# Biaxial strain in the (0001) plane needed to reach a target volume per atom for BN (P6_3/mmc)

Using Quantum ESPRESSO with rev-vdW-DF2, we look for the biaxial strain in the (0001) plane at which the volume per atom of BN (P6_3/mmc) comes to 9.150 Å³, to within 0.040 Å³. Sampling is restricted to -2.4, -1.2, 0, +1.2 and +2.4 %, with nothing in between.

At 0 %, the first run gives 8.945 Å³.

The value so far is too low. Since stretching a crystal usually gives it more volume, the next run moves to +1.2 %, which gives 9.151 Å³.

The target of 9.150 Å³ is met within the tolerance, and the search is complete after two runs.

Exactly 9.150 Å³ would correspond, by interpolation, to about +1.19 %.